Which of 15 crystals that contain selenium has a longitudinal speed of sound of 3.851 km/s, within 0.070 km/s? We calculate the longitudinal speed of sound with PBE in VASP, one candidate at a time.

We already know the volume per atom of each candidate from earlier calculations:

```json
[
  {"candidate": "NdSe (rock salt)", "volume per atom (Å³)": 27.447},
  {"candidate": "Cd3HgSe2S2 (Cm)", "volume per atom (Å³)": 28.155},
  {"candidate": "Zn5Te3Se2 (I-4m2)", "volume per atom (Å³)": 27.087},
  {"candidate": "SnPb4Se5 (I4/mmm)", "volume per atom (Å³)": 29.635},
  {"candidate": "Zn4TeSe2O (P-42m)", "volume per atom (Å³)": 21.657},
  {"candidate": "Sr4SeS3 (Pm-3m)", "volume per atom (Å³)": 28.722},
  {"candidate": "Zn5CdSe2S4 (P3m1)", "volume per atom (Å³)": 22.237},
  {"candidate": "Mg3SnSe4 (Pm-3m)", "volume per atom (Å³)": 22.936},
  {"candidate": "Mg3Se2S (I-4m2)", "volume per atom (Å³)": 25.548},
  {"candidate": "CdPbSe2 (R-3m)", "volume per atom (Å³)": 26.699},
  {"candidate": "Zn2TeSe (P-4m2)", "volume per atom (Å³)": 26.488},
  {"candidate": "Zn2HgTe2Se (I-4m2)", "volume per atom (Å³)": 29.682},
  {"candidate": "TiPbSeO2 (P4/mmm)", "volume per atom (Å³)": 16.882},
  {"candidate": "ZnCd2Te2Se (P3m1)", "volume per atom (Å³)": 31.758},
  {"candidate": "MgPb3Se4 (R-3m)", "volume per atom (Å³)": 27.721}
]
```

Earlier results for crystals that contain selenium show that those with a larger volume per atom mostly have a lower longitudinal speed of sound. We use this to guide the choice.

First up is Mg3Se2S, with a longitudinal speed of sound of 5.018 km/s.

The result is too high. We move to a larger volume per atom and take ZnCd2Te2Se (31.758 Å³). It gives 3.376 km/s.

A straight line through the last two results puts the target at a volume per atom of about 29.962 Å³. Of the crystals left, Zn2HgTe2Se comes nearest, at 29.682 Å³. It gives 3.314 km/s.

For Zn2HgTe2Se, the value went the wrong way. The rule of thumb did not hold here. The volume per atom is only part of the story, so we continue. We are below the target. So we look for a smaller volume per atom. Zn2TeSe, at 26.488 Å³, gives 3.937 km/s.

From the last two results, a straight line points to a volume per atom of roughly 26.929 Å³. We take Zn5Te3Se2, with 27.087 Å³, as the closest. It gives 3.870 km/s.

The search is over after five runs: this crystal is the one we were looking for.